The aim is to find, among 10 crystals of three elements, a crystal whose band gap comes to 0.7 eV within 0.1 eV. The band gap of one candidate at a time is calculated with PBE+D3(BJ) in GPAW. The crystal structures used here had already been relaxed with PBEsol before these calculations were run.

The following table lists the candidates together with their mean atomic masses, which were available beforehand.

```
candidate  structure  mean atomic mass (u)
LiInO2      I4_1/amd                 38.44
Ga2HgSe4         I-4                 93.70
MgAl2O4         Imma                 20.32
CuAg2Sb       Pmn2_1                100.26
Mg2HgTe3        P3m1                105.33
Al2SbAs        P-4m2                 62.66
CdZnS2          P3m1                 60.48
Mg3CdO4        Pm-3m                 31.17
In5As2P3          Cm                 81.69
Cd2SiO4       spinel                 45.27
```

Among crystals of three elements, earlier results indicate that a higher mean atomic mass mostly goes with a smaller band gap, so the search was steered by the mean atomic mass of each candidate. For MgAl2O4, the first crystal tried, the result is 4.8 eV. The result is too high. A crystal with a higher mean atomic mass is chosen next, namely Mg2HgTe3, with 105.33 u, and the calculation gives 0.7 eV. The target is met by Mg2HgTe3, with 0.7 eV. This took two runs in all.